# Crystals that contain calcium screened for a target lattice thermal conductivity at 300 K

From a set of 13 crystals that contain calcium, a crystal with a lattice thermal conductivity at 300 K of 12.4 W/(m K) (tolerance 0.4 W/(m K)) is sought. The calculations are carried out with PET-OMat-S in UPET 0.3.1, for one candidate at a time.

The Debye temperature of each candidate is known from earlier calculations and is listed below.

\begin{tabular}{lrr}
\hline
candidate & structure & elastic Debye temperature (K) \\
\hline
CsCaF3 & cubic perovskite & 322 \\
CaClF & P4/nmm & 361 \\
CaMg2AsP & P3m1 & 423 \\
CaAs2O6 & P-31m & 539 \\
CaMg2P2 & P-3m1 & 494 \\
BaCaLi2Bi2 & P-3m1 & 214 \\
BaCaLi2Sb2 & P-3m1 & 265 \\
CaMg2Sb2 & P-3m1 & 273 \\
CaMg2As2 & P-3m1 & 372 \\
CaTe & rock salt & 243 \\
CaTi2PbO6 & Pmm2 & 363 \\
Ca2PBr & R-3m & 293 \\
CaO & rock salt & 638 \\
\hline
\end{tabular}

For crystals that contain calcium, previous results show a tendency for the lattice thermal conductivity at 300 K to be higher where the Debye temperature is higher. This is used to guide the search.

The first candidate is CaTe, whose lattice thermal conductivity at 300 K comes out as 8.6 W/(m K).

Too low. The search turns to CsCaF3, whose Debye temperature of 322 K is higher, and finds 2.7 W/(m K).

With CsCaF3, the value departs from the target rather than approaching it, so the Debye temperature cannot be the sole guide. The search is continued. With the value too low, CaMg2P2 is chosen next for its higher Debye temperature of 494 K. The calculation returns 6.6 W/(m K).

With the value too low, CaO is chosen next for its higher Debye temperature of 638 K. The calculation returns 20.9 W/(m K).

A linear estimate from the two most recent results places the target near a Debye temperature of 552 K. The closest remaining candidate is CaAs2O6 (539 K), which yields 12.3 W/(m K).

This crystal therefore meets the target of 12.4 W/(m K) within the tolerance and is the one sought.